Search among crystals that contain boron for a given Fermi velocity

Task: among 13 crystals that contain boron, find one with a Fermi velocity of 3.7 ×10⁵ m/s (tolerance 0.2 ×10⁵ m/s). Method: r2SCAN+rVV10, in VASP, one candidate per run. Structures: relaxed with r2SCAN before these calculations. The table gives the known mean atomic mass of each candidate.

| candidate | structure | mean atomic mass (u) |
|---|---|---|
| TiVB2 | Amm2 | 30 |
| YB2 | P6/mmm | 37 |
| YB2 | I4/mmm | 37 |
| HfTaB2 | P4/mmm | 95 |
| VMoB2 | Amm2 | 42 |
| MoB | Cmcm | 53 |
| VCrB2 | Amm2 | 31 |
| VWB2 | Amm2 | 64 |
| ZrTaB2 | P4/mmm | 73 |
| WB | Cmcm | 97 |
| MoB2 | P6/mmm | 39 |
| InBSbAs | Pmm2 | 81 |
| NiB | Cmcm | 35 |

For crystals that contain boron, earlier results indicate that mean atomic mass and Fermi velocity mostly rise together: a higher mean atomic mass usually means a higher Fermi velocity. The next candidate is picked on this basis.

1. First candidate: HfTaB2, with a Fermi velocity of 8.3 ×10⁵ m/s.
2. The result exceeds the target. Next: VCrB2, whose mean atomic mass is lower (31 u). Result: 3.6 ×10⁵ m/s.

This meets the target of 3.7 ×10⁵ m/s, so the search ends with this crystal.